The question addressed is which biaxial strain in the (001) plane gives YAgTeS (Pmm2) a minimum direct gap of 1.912 eV to within 0.009 eV. The answer comes from a series of PBE0@PBE calculations in GPAW 26.7.0. A prior relaxation with r2SCAN provided the crystal structures on which these calculations are based. Calculations are limited to a fixed set of settings, namely -2, -1, 0, +1 and +2 %.

At +1 %, the starting point, the result is 2.072 eV.

This is too high, and a single run does not show which way the setting should move, so a second run follows at +2 %. It gives 2.090 eV.

The previous step went in the wrong direction, so the workflow turns to 0 %, on the opposite side, where it obtains 2.027 eV.

Continuing in the same direction, which proved correct but insufficient, the run at -2 % yields 1.912 eV.

This meets the target within the allowed tolerance, and the search ends with four runs in total.